We determine the biaxial strain in the (001) plane at which the volume per atom of IrMoO5 (Amm2) reaches 13.25 Å³ to within 0.02 Å³, using PBEsol calculations performed with VASP 6.6.1. Calculations could be carried out only at -0.8, 0, +0.8 and +1.6 %.

An initial calculation at 0 % yields 12.92 Å³. The current value is too low. As stretching a crystal usually gives it more volume, the appropriate next setting is +0.8 %, for which the calculation returned 13.09 Å³. A linear estimate from the last two runs gives about +1.55 %. The nearest setting that can be used is +1.6 %, yielding 13.25 Å³. The result agrees with the target of 13.25 Å³ within the tolerance, which concludes the search.